Goal: among 10 crystals of four elements, one with a density of 3.590 g/cm³, within 0.200 g/cm³. Candidates run one by one with PET-OMAD-S in UPET.

Mean atomic mass is known for all candidates and listed here:

```
candidate	mean atomic mass (u)
BaGaSiH (P3m1)	59
MgCdW2O6 (Pmn2_1)	60
Ga3InB2Sb6 (P3m1)	90
Mg3Zn3Se5S (Cm)	58
Li4Mg4BiAs3 (P-43m)	47
TaNb5C2N4 (C2/m)	60
Zn3Cd3Te5S (Cm)	100
LiTa2AgTe6 (C2/m)	124
Ba3AsPS8 (P3m1)	60
ScCdSbS4 (I-4)	58
```

In earlier results for crystals of four elements, the density is mostly higher when the mean atomic mass is higher. This is used to pick candidates.

Run 1 is TaNb5C2N4, with density at 9.368 g/cm³.

To bring the result down, Li4Mg4BiAs3 was tried, having a lower mean atomic mass of 47 u. It gives 3.702 g/cm³.

This crystal lies within tolerance of the target, and the search is complete.